Finding the biaxial strain in the (100) plane that gives SnSiO4 (P2) a chosen density

Calculations with PBEsol in VASP are used to find out at which biaxial strain in the (100) plane the density of SnSiO4 (P2) equals 4.04 g/cm³, within 0.01 g/cm³. Only the following settings are available for runs: -2.4, -1.2, 0, +1.2 and +2.4 %.

At -2.4 %, the starting point, the result is 4.31 g/cm³. Our current result is too high. We know that stretching a crystal usually lowers its density, and this tells us to move to -1.2 %. There the value is 4.24 g/cm³.

If the value changes linearly, the target lies at about +2.2 %. So we take +2.4 %, the nearest setting, and find 4.04 g/cm³. That is within the tolerance, and the search is complete.

The table below lists every run described above, in the order in which it was carried out.

| strain (%) | density (g/cm³) |
|---|---|
| -2.4 | 4.31 |
| -1.2 | 4.24 |
| 2.4 | 4.04 |